**Search over the share of O replaced by S for a target maximum zone-centre vibration frequency of Na2O (antifluorite)**

Calculations with PBEsol in VASP 6.6.1 are used to find the share of O replaced by S at which Na2O (antifluorite) has a maximum zone-centre vibration frequency of 323.27 cm⁻¹, to within 5.00 cm⁻¹. No settings other than 0, 25, 75 and 100 % were considered in the runs.

Starting at 75 %, a value of 268.08 cm⁻¹ is obtained.
The value is too low. Since one run does not show which way to go, a second run is made at 0 %, giving 350.72 cm⁻¹.
The target is estimated at about 25 % by a straight line through the last two points. A run at 25 %, the nearest available setting, gives 325.81 cm⁻¹.
This meets the target: at 25 %, 325.81 cm⁻¹ is obtained, after three runs in all.